Target: a density of 3.547 g/cm³ for GeS2 (P4_2/nmc), within 0.050 g/cm³. The share of Ge replaced by Si is varied, and each run is calculated with HSE06+D3(BJ) in the unnamed code. Results can be obtained for 0, 25, 50, 75 and 100 %, but not for intermediate or other settings.

At 25 %, the first run yields 3.297 g/cm³. This lies below the target. To find the direction, a second run is made at 50 %, which gives 3.055 g/cm³. The result moved away from the target, so the next run is at 0 %, on the other side, giving 3.531 g/cm³. The result meets the target of 3.547 g/cm³ within tolerance, so the search stops here, after three runs.